Which of 11 crystals that contain tantalum has a density of states near the Fermi level of 0.231 states/eV per atom, within 0.020 states/eV per atom? We calculate the density of states near the Fermi level one candidate at a time with HSEsol in the unnamed code. Below, each candidate comes with its known mean atomic mass.

```
candidate           mean atomic mass (u)
HfTaMoC3 (Imm2)                       82
HfTa2NbN4 (Pmm2)                      86
Ti2TaSi4Ge2 (C222)                    59
Ta6AlNi (Pm-3)                       146
Ta2Ru (I4/mmm)                       154
HfTaNbC3 (Imm2)                       81
HfTaVC3 (Imm2)                        74
Ta2C (CdI2 type)                     125
TaS (NiAs type)                      107
Ta2C (R-3m)                          125
Ta6Si2Ge (P-62m)                     135
```

For crystals that contain tantalum, earlier results link a higher mean atomic mass to a higher density of states near the Fermi level in most cases, and we pick candidates accordingly.

First comes Ta6Si2Ge, with a result of 0.685 states/eV per atom. Since the value is too high, we try HfTaVC3, which has a lower mean atomic mass (74 u). It gives 0.287 states/eV per atom. A straight line through the last two results puts the target at a mean atomic mass of about 65 u. Of the crystals left, Ti2TaSi4Ge2 comes nearest, with 59 u. It gives 0.230 states/eV per atom. This is the crystal we look for, and no further candidates are needed.